## Finding the strain along [110] under uniaxial stress at which GaCo (CsCl type) reaches a target volume per atom

This search targets a volume per atom of 11.497 Å³ (within 0.008 Å³) for GaCo (CsCl type) by varying the strain along [110] under uniaxial stress. All runs use AM05 in SIESTA 5.4.2. For this question I was limited to -3.6, -2.4, -1.2 and 0 %.

At -1.2 %, the first calculation yields 11.474 Å³. At this point my result was too low. It is known that stretching a crystal usually gives it more volume, so the next setting I chose was 0 %, and it yielded 11.515 Å³. I end this search without a suitable setting. The target of 11.497 Å³ falls between the results of the neighbouring settings -1.2 % and 0 %, and both lie outside the tolerance. The better of them is 0 %, giving 11.515 Å³. A straight-line estimate between them puts the target near -0.5 %.